A search over the biaxial strain in the (0001) plane for the band gap of ZrSnSeS3 (P3m1)

Using r2SCAN+D3(BJ) as run in VASP, calculations are performed for ZrSnSeS3 (P3m1) at several values of the biaxial strain in the (0001) plane until its band gap lies within 0.01 eV of 0.90 eV. The calculations are possible at the settings -0.75, 0, +0.75 and +1.5 % and at no others.

The initial run is made at 0 % and gives 0.83 eV.

With the value below the target and only one run available, it is not clear in which direction to proceed, so the setting is tried at +1.5 % as well. This gives 0.95 eV.

A linear estimate from the last two points puts the target at roughly +0.88 %. The next run is therefore made at +0.75 %, the nearest available setting, and gives 0.90 eV.

This result lies close enough to the target, so no further runs are needed.